A Young's modulus of 86.8 GPa, to within 10.0 GPa, is sought among 11 crystals of space group Pm-3m. One candidate at a time is calculated with r2SCAN in VASP.

The table below lists the candidates together with their volume per atom, as obtained in earlier calculations.

\begin{tabular}{lr}
\hline
candidate & volume per atom (Å³) \\
\hline
ZrHf3N4 & 11.625 \\
Ca3AsBr3 & 29.771 \\
Sc3InB & 20.600 \\
VO & 9.877 \\
Y3TlC & 23.668 \\
Ca4Se3S & 25.451 \\
Pb4Te3S & 32.881 \\
Ba3SnO & 32.643 \\
Ta4C3N & 11.028 \\
YIn3N4 & 13.243 \\
TlMo3N & 14.634 \\
\hline
\end{tabular}

Earlier results for crystals of space group Pm-3m show that a larger volume per atom mostly goes with a lower Young's modulus. This is used to guide the choice of candidates.

For Sc3InB, the first candidate, a Young's modulus of 145.5 GPa is calculated.

The value exceeds the target. Next, Y3TlC is chosen for its larger volume per atom (23.668 Å³), and 165.1 GPa is obtained.

With Y3TlC, the distance to the target increases, so the volume per atom cannot be the only relevant quantity. The search is carried on. Since the result is too high, a larger volume per atom is required. The candidate Ca3AsBr3 (29.771 Å³) gives 62.5 GPa.

As the value lies below the target, Ca4Se3S is selected, having a smaller volume per atom of 25.451 Å³. It gives 85.6 GPa.

This crystal is accordingly taken as the one that was looked for, and no further crystals are examined.